Adjusting biaxial strain in the (001) plane to reach a target maximum zone-centre phonon frequency without LO shift in PbSe (rock salt)

The aim is to find the biaxial strain in the (001) plane that brings the maximum zone-centre phonon frequency without LO shift of PbSe (rock salt) to 55 cm⁻¹, within a tolerance of 2 cm⁻¹. The calculations are carried out with LDA in CP2K 2026.2. No settings other than -2.4, -1.6, -0.8 and 0 % could be computed in this series.

The series began at 0 %, with a result of 41 cm⁻¹.

Because the first run was made at the extreme setting and its result was too low, the search can proceed in one direction only. The run at -0.8 % followed and gave 54 cm⁻¹.

This result falls within the accepted tolerance around the target of 55 cm⁻¹. No further setting was tested.